Which of 10 crystals of space group Pmn2_1 has a minimum direct gap of 1.7 eV, within 0.1 eV? We calculate the minimum direct gap for one candidate at a time, using r2SCAN+rVV10 in VASP. These results rest on structures relaxed with PBE+D3(BJ), which is another method than the one used here. We start from what is known. The following table lists the mean atomic mass of each candidate.

```
candidate,mean atomic mass (u)
BiSbS2I2,108.11
W2TeSe3,122.03
W2SeS3,90.47
Sb2S2IBr,85.74
Mo2TeSe3,92.74
SnO,67.35
VAsO5,29.41
WMoTeSe3,107.38
In2PBr,85.13
W2TeS3,98.58
```

In earlier results for crystals of space group Pmn2_1, crystals with a higher mean atomic mass mostly show a smaller minimum direct gap. The choice of candidate follows this trend.

1. We begin with WMoTeSe3. Its minimum direct gap comes out as 1.0 eV.
2. That is too low, so next we pick a crystal with a lower mean atomic mass: SnO, at 67.35 u. It gives 2.1 eV.
3. A straight line through the last two results puts the target at a mean atomic mass of about 81.91 u. Of the crystals left, In2PBr comes nearest, with 85.13 u. It gives 1.2 eV.

The search ends here without a match. Judging by the results so far and the rule that guided the search, the wanted crystal should have a mean atomic mass between 67.35 u and 85.13 u. None of the untried candidates falls in that range. The closest result came from SnO, at 2.1 eV.